# Searching crystals that contain hafnium for a target formation energy

Among 13 crystals that contain hafnium, one with a formation energy of −1.4735 eV/atom to within 0.1000 eV/atom is sought. Each candidate in turn is calculated with PBE in VASP 6.6.1. The following table gives the known mean atomic mass of every candidate.

| candidate | mean atomic mass (u) |
|---|---|
| Hf3TiO8 (P4/mmm) | 59 |
| YSc3ZrHfO10 (Cm) | 41 |
| ZrHf2TaNbN5 (Imm2) | 79 |
| HfSiO4 (Pc) | 45 |
| Zr4Hf3Ge (Pmm2) | 122 |
| Hf9FeW4 (P6_3/mmc) | 171 |
| Hf2SiGeSe2 (P-4m2) | 103 |
| HfAl2PbO6 (Imm2) | 54 |
| HfTi2WC4 (C2/m) | 63 |
| HfAl2GeO6 (P4/mmm) | 40 |
| Hf3Ge3N8 (R3) | 62 |
| ZrHfCd2O6 (R3) | 59 |
| HfWSi4Sn2O16 (P-4m2) | 40 |

Earlier results for crystals that contain hafnium show that those with a higher mean atomic mass mostly have a higher formation energy. This relation guides the choice among the candidates.

For Hf3TiO8, the first candidate, the calculated formation energy is −3.2822 eV/atom. This is too low, so a crystal with a higher mean atomic mass comes next: Zr4Hf3Ge, with a mean atomic mass of 122 u. It gives −0.1008 eV/atom. A straight line through the last two results puts the target at a mean atomic mass of about 95 u. Among the crystals left, Hf2SiGeSe2 comes nearest, with 103 u, and it gives −0.9563 eV/atom. A linear estimate from the last two results places the target near a mean atomic mass of 92 u. The closest remaining candidate is ZrHf2TaNbN5, at 79 u, which yields −1.4344 eV/atom. The value matches −1.4735 eV/atom within the tolerance, so this is the crystal sought.